The question here is which of 12 films that contain gallium has an electron affinity of 3.901 eV to within 0.040 eV. We calculate the electron affinity candidate by candidate with r2SCAN, using GPAW 26.7.0. The crystal structures had been relaxed with PBEsol before these calculations. We start from the band gap values of the candidates, which earlier calculations have already provided.

\begin{tabular}{lrrr}
\hline
candidate & crystal structure & film & band gap (eV) \\
\hline
GaIn2As3(100) & I-4m2 & 6.3 Å & 0.48 \\
Cs2Ga2Br3Cl3(110) & Fmm2 & 7.5 Å & 3.06 \\
Al2GaSb3(11-20) & – & 9 Å, Sb at the surface & 0.90 \\
GaInSbP(11-20) & P3m1 & 6.3 Å & 0.89 \\
GaP(110) & zinc blende & 5.8 Å & 0.61 \\
NaLiGa2Te4(100) & I-4 & 16.9 Å & 1.77 \\
Ga2InAs2P(11-20) & P3m1 & 8.1 Å & 1.41 \\
AlGa2As3(11-20) & – & 8 Å, As at the surface & 1.36 \\
GaCuSe2(110) & I-42d & 3.9 Å & 2.12 \\
LiGaSeS(100) & Pmn2\_1 & 9.7 Å & 2.41 \\
Al2Ga4Sb3As3(11-20) & – & 8 Å, Sb at the surface & 0.74 \\
AlGa3As2P2(010) & Cm & 9.8 Å & 1.14 \\
\hline
\end{tabular}

Among films that contain gallium, a larger band gap has mostly gone together with a smaller electron affinity in earlier results. This trend guides which candidate we try next.

1. For NaLiGa2Te4(100), the first candidate, we obtain 3.778 eV.
2. This is too low, so we turn to a crystal with a smaller band gap: Ga2InAs2P(11-20), whose band gap is 1.41 eV. It gives 3.923 eV.

This is within the tolerance of the target value, so this crystal is the one we were looking for, found after two runs.